Search over pressure for a target band gap of ZrCdBr2O2 (P4mm)

For ZrCdBr2O2 (P4mm), the pressure is sought at which the band gap equals 2.91 eV to within 0.01 eV. The runs were made in GPAW with HSE06@PBE. Prior to these calculations, all structures were relaxed with PBE+D3(BJ). For this question, results can be obtained at 0, 1, 2 and 4 GPa only.

A first run was made at 4 GPa, giving 2.86 eV. As the value from the first run, made at the edge of the available settings, was too low, only settings on one side are left to be considered. The run with 2 GPa gives 2.91 eV. This agrees with the target of 2.91 eV within the tolerance. The search is therefore completed, after two runs.